The density of CdHgTeS (P3m1) as a function of biaxial strain in the (0001) plane

At which biaxial strain in the (0001) plane does the density of CdHgTeS (P3m1) reach 6.661 g/cm³, within 0.009 g/cm³? We answer this with PBEsol calculations in Quantum ESPRESSO. Only the settings -0.8, 0, +0.8 and +1.6 % are available for runs.

We start at 0 % and obtain 6.601 g/cm³. It is known that stretching a crystal usually lowers its density. The value so far is too low, so the next run uses -0.8 %, with a result of 6.665 g/cm³. This meets the target of 6.661 g/cm³ within the tolerance, and the search stops. Interpolated between the runs, 6.661 g/cm³ corresponds to about -0.750 %.